Among 11 crystals that contain copper, we seek one whose mean nearest-neighbour distance is 2.4356 Å, to within 0.0200 Å. Runs in GPAW with r2SCAN give the mean nearest-neighbour distance candidate by candidate. For every candidate, the mean atomic mass is known in advance:

```
candidate        structure  mean atomic mass (u)
CeCuBi        half-Heusler                 137.5
CuO                   Cmce                  39.8
TlCu2Br3              Cmcm                  95.2
ZnCu2Pd            Heusler                  74.7
CuSbS2                P3m1                  62.4
Cu4GeSnTe6              Cm                 100.9
Rb2Cu2TeSe            P4mm                  84.1
LiCu5               P6/mmm                  54.1
ZrZnCu2Se4           I-42m                  74.9
NaLiTiCu2Se4         P-42m                  57.9
Cu2AgPSe4            I-42m                  72.7
```

For crystals that contain copper, earlier results link a higher mean atomic mass to a larger mean nearest-neighbour distance in most cases. The search uses this to pick candidates.

The first calculation treats TlCu2Br3 and yields 2.6198 Å. Since the value is too high, we choose ZrZnCu2Se4, whose mean atomic mass is lower at 74.9 u. Its result is 2.4484 Å. This is the crystal sought. The search takes two runs in all.